For NbMoN2 (P-6m2), the biaxial strain in the (0001) plane is varied until the mean nearest-neighbour distance is within 0.002 Å of 2.185 Å. The runs use PW91 in SIESTA 5.4.2. No runs can be made at settings other than -2, -1, 0, +1 and +2 %.

Starting at 0 %, the result is 2.193 Å.

The next run uses -1 % and gives 2.185 Å. It was chosen because the value so far is too high and stretching a crystal usually moves its atoms apart.

With this result the target of 2.185 Å is met within the tolerance, after two runs in total.